The question is which of these 11 crystals that contain palladium has a Fermi velocity of 2.33 ×10⁵ m/s, within 0.30 ×10⁵ m/s. The Fermi velocity is calculated with PBEsol in the unnamed plane-wave code, one candidate at a time.

The table lists the volume per atom for each candidate, as obtained in earlier calculations.

| candidate | structure | volume per atom (Å³) |
|---|---|---|
| CuPd2 | I4/mmm | 13.526 |
| NiAuPdSn | P3m1 | 17.702 |
| PdPt3 | Cmmm | 14.877 |
| Au3Pd | I4/mmm | 16.326 |
| CoNi2Pd | C2/m | 11.593 |
| AuPd | P4/mmm | 15.716 |
| Ni3Pd | Pmmm | 11.541 |
| TiPd | Pmma | 15.093 |
| Au3Pd | Pmm2 | 16.379 |
| InPd | WC type | 17.853 |
| Ni3Pd | Cmmm | 11.583 |

Among crystals that contain palladium, a larger volume per atom has mostly gone with a higher Fermi velocity in earlier results, so the next candidate is chosen accordingly.

1. For Au3Pd (Pmm2), the first candidate, the result is 8.81 ×10⁵ m/s.
2. To bring the value down, the next candidate has a smaller volume per atom: Ni3Pd (Pmmm) (11.541 Å³). The result is 2.23 ×10⁵ m/s.

That result is within the tolerance of the target, so this is the crystal the search was after.